Here we have 15 crystals of space group R3 that contain oxygen. We want one whose band gap is 6.3 eV, give or take 0.1 eV. The runs use r2SCAN0 in VASP, one candidate at a time. The atomic positions and cells had been relaxed with PBEsol before these runs.

We start from the mean atomic mass, which is known for all candidates:

| candidate | mean atomic mass (u) |
|---|---|
| HfZnGeSnO6 | 53.1 |
| ScAlIn2O6 | 39.8 |
| MgCdGeSnO6 | 42.4 |
| ScGa2InO6 | 39.5 |
| Ti2ZnNiO6 | 31.6 |
| ZnGeSn2O6 | 47.1 |
| Hf2ZnGeO6 | 59.1 |
| LiTa2AgO6 | 57.3 |
| MgCdGe2O6 | 37.8 |
| LaY2AlO6 | 44.0 |
| LiTa2AuO6 | 66.2 |
| Mg2SiSnO6 | 29.1 |
| Sc4Al3GaO12 | 26.1 |
| ScAl2InO6 | 31.0 |
| LaSc2AlO6 | 35.2 |

Among crystals of space group R3 that contain oxygen, a higher mean atomic mass mostly goes with a smaller band gap. Earlier results show this. It guides our choice.

We start with ScAlIn2O6. The result is 5.5 eV.

This is too low. So we pick a crystal with a lower mean atomic mass: Ti2ZnNiO6, with 31.6 u. It gives 5.5 eV.

This lies below the target. So we move to a lower mean atomic mass. Sc4Al3GaO12 has 26.1 u and gives 7.5 eV.

Linear estimate puts the mean atomic mass at about 29.4 u, so Mg2SiSnO6 (29.1 u) is next. It gives 6.6 eV.

The straight line through the last two results reaches the target at a mean atomic mass of about 30.1 u, and ScAl2InO6 (31.0 u) is closest among those left. It gives 6.4 eV.

This is the crystal we want. It took five runs to find it.